The aim is to find the strain along [0001] under uniaxial stress at which SiC (wurtzite) has a minimum direct gap of 4.14 eV, within 0.02 eV. The minimum direct gap is calculated with PBE in FLEUR. Runs are possible only at the following settings: -3, -1.5, 0, +1.5 and +3 %.

The first run, at 0 %, gives 3.94 eV. The result falls short of the target, and one run gives no direction. The second run, at -1.5 %, yields 3.84 eV. The last two runs define a straight line that meets the target at about +3.0 %. At +3 %, the nearest setting available, the result is 4.14 eV. This meets the target of 4.14 eV within the tolerance, and the search is complete after three runs.